Using GPAW with LDA, candidates among 13 crystals of space group F-43m are calculated one by one until one has a band gap of 1.87 eV, within 0.20 eV. Before these calculations, all structures had been relaxed using PBE.

Listed below is the mean atomic mass of every candidate, known in advance.

```
candidate	mean atomic mass (u)
NaLaMgMoO6	38
Cr4AlCuS8	40
TiGeO4	31
ZnNiCuPd	74
AlCoMo2	69
BaNaHfBiO6	64
CsKTaCl6	63
ZnSO4	27
CuIr2P2I2	109
HfSiO4	45
GaAlP2	40
ZnGa4CdO8	42
Cr4GaCuS8	43
```

Guide for the choice: in earlier results for crystals of space group F-43m, a higher mean atomic mass mostly comes with a smaller band gap. First candidate: Cr4AlCuS8, with a band gap of 0.00 eV. The result lies below the target. The next candidate therefore has a lower mean atomic mass: TiGeO4, at 31 u, which gives 4.08 eV. The last two results, joined by a straight line, point to a mean atomic mass of about 36 u. Taking NaLaMgMoO6, at 38 u, gives 1.82 eV. Close enough to 1.87 eV, so this crystal is the answer. Stopped after three runs.